### Finding the pressure that gives LaMnPS (P4/nmm) a set density

Search over pressure for LaMnPS (P4/nmm): the density should come to 6.15 g/cm³ within 0.03 g/cm³. Calculations: PBEsol, VASP 6.6.1. Runs are limited to 0, 4, 8 and 12 GPa.

At 0 GPa the calculation gives 5.94 g/cm³.

The last result is too low, and pressure raises the density. The next run therefore uses 4 GPa and gives 6.14 g/cm³. That is near enough to 6.15 g/cm³, so the search ends after two runs.